For 9 crystals of space group I-4m2 I look for a Debye temperature of 149 K, allowing 20 K. The Debye temperature is calculated in CP2K 2026.2 with LDA, one candidate after another. The table below gives the known mean atomic mass of all candidates.

```
candidate,mean atomic mass (u)
ZrGeO4,37.98
GaIn2Sb3,110.77
GaIn2Sb2P,95.64
YScP2O8,26.98
Al2GaAs2P,50.75
Al2InP2N,40.79
AlIn2AsP2,65.58
AlB2AsP2,30.91
Hg5Se2S3,125.71
```

In earlier results for crystals of space group I-4m2, crystals with a higher mean atomic mass mostly had a lower Debye temperature. I rely on this when picking the next candidate.

The first candidate is GaIn2Sb3, and its Debye temperature comes out as 217 K.

To bring the value down I take Hg5Se2S3, whose mean atomic mass of 125.71 u is higher. It yields 157 K.

So this is the crystal the search was meant to find.